Sought: which of 12 films with (11-20) faces has a surface energy of 2.14 J/m², within 0.08 J/m². The surface energy is calculated with PET-MAD-S 1.6 in UPET, one candidate at a time.

Earlier calculations give the following values of mean nearest-neighbour distance for the candidates.

| candidate | crystal structure | film | mean nearest-neighbour distance (Å) |
|---|---|---|---|
| Si3SnC4(11-20) | P3m1 | 6.4 Å | 1.84 |
| VWCN(11-20) | R3m | 4.6 Å | 2.01 |
| CoPtO2(11-20) | R-3m | 4.2 Å | 1.88 |
| PtAs(11-20) | NiAs type | 5.8 Å | 2.51 |
| CoPdO2(11-20) | R-3m | 7.2 Å | 1.88 |
| TaVC2(11-20) | R-3m | 7.7 Å | 2.06 |
| GeSiC2(11-20) | R3m | 7.9 Å | 1.70 |
| ScAlN2(11-20) | P-6m2 | 7.0 Å | 1.96 |
| Ge2PbC(11-20) | P-6m2 | 3.9 Å | 2.11 |
| CoAgO2(11-20) | R-3m | 4.3 Å | 1.90 |
| Pb2TeSe(11-20) | R-3m | 4.5 Å | 2.88 |
| Ga3SbAs2(11-20) | P3m1 | 10.4 Å | 2.48 |

Among films with (11-20) faces, a larger mean nearest-neighbour distance has mostly gone with a lower surface energy in earlier results. The choice is guided by this.

1. First candidate: CoPdO2(11-20). Result: 1.95 J/m².
2. To bring the result up, Si3SnC4(11-20) is calculated next, with a smaller mean nearest-neighbour distance of 1.84 Å. It gives 2.14 J/m².

The crystal sought has been found.